This part of the report searches 8 crystals that contain titanium for one with a density of states near the Fermi level of 1.3 states/eV per atom, within 0.1 states/eV per atom, and the density of states near the Fermi level of each candidate is calculated in turn with PBE in Quantum ESPRESSO. The following table summarises the volume per atom of each candidate as known from earlier calculations.

```
candidate           volume per atom (Å³)
Ti7Nb2 (P-6m2)                     17.46
MgTiCu2 (P4/mmm)                   15.19
LiTiPt2 (Heusler)                  14.56
Ti4H5 (P-42m)                       9.10
ZrTiCrN3 (Imm2)                    10.31
NaTi2O3 (P-3m1)                    10.55
TiCu2Mo (Pmn2_1)                   14.03
TiZnBi2O6 (P4/mmm)                 12.36
```

For crystals that contain titanium, earlier results indicate that a larger volume per atom usually goes together with a higher density of states near the Fermi level. This helped in deciding which candidate to try.

The first calculation was done for NaTi2O3, and the result is 0.3 states/eV per atom. This is too low, so the next candidate should have a larger volume per atom: Ti7Nb2, with a volume per atom of 17.46 Å³, which gives 1.3 states/eV per atom. Since this result lies within the tolerance, this crystal is the one being looked for, and the search was complete after two runs.